# Selecting a crystal with a target mean nearest-neighbour distance from crystals that contain platinum

Which of 11 crystals that contain platinum reaches a mean nearest-neighbour distance of 2.924 Å, within 0.020 Å? To answer this, the mean nearest-neighbour distance is calculated with PBE in Quantum ESPRESSO, one candidate after another. Each candidate's mean atomic mass is available beforehand and is given in the following table.

```
candidate	structure	mean atomic mass (u)
Li2Pt4BiAsO8	P4mm	75.4
LaPt2	cubic Laves	176.4
Ga2Pt3Sb2	C2/m	138.3
ZrPt	CsCl type	143.2
Al2NiPt	Pmn2_1	76.9
CrFePt2P2	P-62m	93.3
Cs2PtBr6	Fm-3m	104.5
GaPt	P2_13	132.4
PtSn4	Ccce	134.0
AlPt	P4/mmm	111.0
PtSi	Pnma	111.6
```

Earlier results for crystals that contain platinum show that those with a higher mean atomic mass mostly have a larger mean nearest-neighbour distance, and this trend guides the choice of candidates. The first candidate is GaPt, and its mean nearest-neighbour distance is calculated to be 2.621 Å. With the value too low, the next choice is LaPt2, which has a higher mean atomic mass of 176.4 u and gives 2.938 Å. It follows that this is the crystal being looked for, found after two runs.